### Lattice parameter c of Al (I4/mmm) as a function of share of Al replaced by Ru

We look for the share of Al replaced by Ru that brings the lattice parameter c of Al (I4/mmm) to 3.9878 Å. A deviation of 0.0050 Å is allowed. The method is HSE06, in the unnamed code. We can run the calculation at 0, 1.56, 3.12 and 6.25 % only.

Start at 6.25 %. The result is 3.9702 Å. The first run sat at an end of the range. Its value was too low. So only the settings on one side are left. We try 1.56 % next and get 4.0224 Å.

The target is between the values at 1.56 % and 6.25 %. We try 3.12 % and get 3.9845 Å. This is within the tolerance. The search ends.

Here are all the runs, in the order in which they were made.

```
share replaced (%)   c (Å)
6.25                3.9702
1.56                4.0224
3.12                3.9845
```